For 11 crystals of space group P2/m I look for a maximum zone-centre phonon frequency without LO shift of 300 cm⁻¹, allowing 10 cm⁻¹. The maximum zone-centre phonon frequency without LO shift is calculated in Quantum ESPRESSO 7.5 with PBEsol, one candidate after another.

The following table collects the bulk moduli of the candidates, taken from earlier calculations.

| candidate | bulk modulus (GPa) |
|---|---|
| MgAlSe2I | 33.82 |
| Y2ScAlN4 | 189.05 |
| GaInAg2O4 | 137.56 |
| YScGaInN4 | 174.70 |
| BaCaMg4As4 | 50.57 |
| Sc2AlInN4 | 212.37 |
| YSc2InN4 | 190.40 |
| Al2CuAu | 123.15 |
| Y2ScInN4 | 179.45 |
| Al2CuAg | 113.94 |
| SiGe2SnO8 | 231.05 |

Among crystals of space group P2/m, a higher bulk modulus has mostly gone with a higher maximum zone-centre phonon frequency without LO shift in earlier results. I let this guide which candidate to try.

The first candidate is Al2CuAg, and its maximum zone-centre phonon frequency without LO shift comes out as 344 cm⁻¹.

The value exceeds the target. Next comes BaCaMg4As4, with a lower bulk modulus of 50.57 GPa, and it gives 303 cm⁻¹.

The search is complete after two runs, since this is the crystal sought.